### Finding the biaxial strain in the (11-20) plane that gives AlInAsP (R3m) a chosen density

Our task is to find the biaxial strain in the (11-20) plane for which the density of AlInAsP (R3m) comes to 4.38 g/cm³, allowing a deviation of 0.01 g/cm³. The calculations are done with GFN1-xTB in tblite. Keep in mind that the search is limited to the settings -0.8, 0, +0.8 and +1.6 %, because runs can only be carried out at these.

At +0.8 %, the starting point, the calculation yields 4.31 g/cm³.

The result so far is too low. Since stretching a crystal usually lowers its density, the next setting should lie on the side that corrects this, so we ran 0 %, which gave 4.34 g/cm³.

A linear estimate from the last two runs puts the target at roughly −1.07 %. The nearest setting available is −0.8 %, and the run there yields 4.38 g/cm³.

This result meets the target within the tolerance, so we stopped the search at this point.